In this example we ask at which biaxial strain in the (001) plane the mean nearest-neighbour distance of LuTaO4 (P2/c) reaches 1.9735 Å, within 0.0010 Å. We answer the question with calculations using PBE in VASP. It should be kept in mind that runs are possible at -3, -1.5, 0, +1.5 and +3 % and at no other settings.

A first calculation is made at -3 %. The result is 1.9705 Å. The current value is too low. From physics we expect the following: stretching a crystal usually moves its atoms apart. Following this, we continue with 0 % and obtain 1.9830 Å. The target lies between the results at -3 % and 0 %, so we next try -1.5 %, which lies between them. It gives 1.9771 Å. The search ends without a setting that meets the tolerance. The target of 1.9735 Å lies between the results for -3 % and -1.5 %, which are neighbouring settings, but neither result is close enough. The closer of the two is -3 %, with 1.9705 Å. A straight line between the two results reaches the target at about -2.3 %.